### In2O3 (Ia-3): choosing the pressure to reach a given density

This section determines the pressure at which In2O3 (Ia-3) has a density of 6.873 g/cm³, to within 0.020 g/cm³, using MACE-MPA-0 calculations in MACE. Only a fixed set of settings could be run, namely 0, 3, 6, 9 and 12 GPa.

A first run at 0 GPa resulted in 6.753 g/cm³. It is known that pressure raises the density. Because the current value was too low, this pointed to 6 GPa as the next setting, and the run there gave 7.010 g/cm³. From a straight line through the previous two runs, I estimated about 2.8 GPa. The nearest setting available was 3 GPa, where the value came out as 6.886 g/cm³. This is within the tolerance, so the search ended there after three runs.